At which biaxial strain in the (110) plane does the volume per atom of BaSrTi2O6 (P4/mmm) come to 12.27 Å³, within 0.03 Å³? This is answered with calculations in LAMMPS 22 Jul 2025, using rigid-ion Morse. The only settings that can be computed are -3, -2, -1 and 0 %.

We begin with a run at 0 %. This gives 12.45 Å³. At this point the value is too high. The relevant fact is that stretching a crystal usually gives it more volume. This points to −1 % as the next setting. The run gives 12.28 Å³. This is within the tolerance of the target. The search stops here.